Finding a crystal with a chosen work function among films that contain osmium

We look for a crystal with a work function of 3.66 eV, give or take 0.06 eV, among 14 films that contain osmium. Each candidate is calculated in turn with PBEsol in VASP. The table below gives the mean nearest-neighbour distance for each candidate, taken from earlier calculations.

```
candidate        crystal structure                    film  mean nearest-neighbour distance (Å)
LuYAgOs(110)                 F-43m                   9.7 Å                               2.8342
Os3Sb4As2(100)                   –  9 Å, As at the surface                               2.4789
OsSbSe(001)                 P2_1/c                  11.8 Å                               2.4677
Os3Bi2Sb4(100)                   –  9 Å, Bi at the surface                               2.5915
Al4RuOs(100)                  C2/m                  12.5 Å                               2.5801
OsSb2(100)                    Pnnm                   8.9 Å                               2.5704
OsB2(100)                     Pmmn                   4.3 Å                               1.8778
OsSi(001)                    P2_13                   4.7 Å                               2.4246
OsSbS(001)                  P2_1/c                  11.6 Å                               2.3813
TaAlOs2(110)               Heusler                   4.4 Å                               2.5453
BeCdOs4Si2(110)                  –  8 Å, Cd at the surface                               2.4727
BeOs4Si2Ge(110)                  –  8 Å, Ge at the surface                               2.4477
ZrOs2(10-10)              P6_3/mmc                   9.0 Å                               2.6267
LaOs2Si2(100)               I4/mmm                   8.4 Å                               2.5216
```

In films that contain osmium, as earlier results show, the work function mostly decreases as the mean nearest-neighbour distance becomes larger. This served as our guide in the search.

The search begins with Os3Sb4As2(100). Its work function is 4.90 eV.

To bring the value down, we take LuYAgOs(110), which has a larger mean nearest-neighbour distance (2.8342 Å). This gives 3.63 eV.

This is the crystal we were looking for, so the search ends here.